This section reports on a search for the pressure at which Si2GeSnC2 (Imm2) attains a density of 4.96 g/cm³, with a tolerance of 0.02 g/cm³. All runs use LAK in VASP. Calculations can be carried out only at the following settings: 0, 3, 6 and 9 GPa.

The initial run was made at 0 GPa and produced 4.85 g/cm³.

The value obtained so far is too low. Since pressure raises the density, the next run was made at 3 GPa, which gives 4.97 g/cm³.

This lies within the tolerance of the target, and the search is concluded after two runs.

Between the runs, an interpolation places the exact value of 4.96 g/cm³ at about 2.75 GPa.